The task here is to find the biaxial strain in the (0001) plane at which Al2AsP (R3m) has a mean nearest-neighbour distance of 2.3945 Å, allowing 0.0020 Å either way. The calculations use GFN1-xTB in tblite. For this question, I am limited to -2.4, -1.2, 0, +1.2 and +2.4 %.

I begin at 0 %, which gives 2.3856 Å. My result is too low at this point. Since stretching a crystal usually moves its atoms apart, the next setting should be +2.4 %. It gives 2.4028 Å. A linear estimate based on the last two runs gives about +1.2 %. Since +1.2 % is the nearest setting available, I run it and find 2.3952 Å. This is within the tolerance, so the search ends here.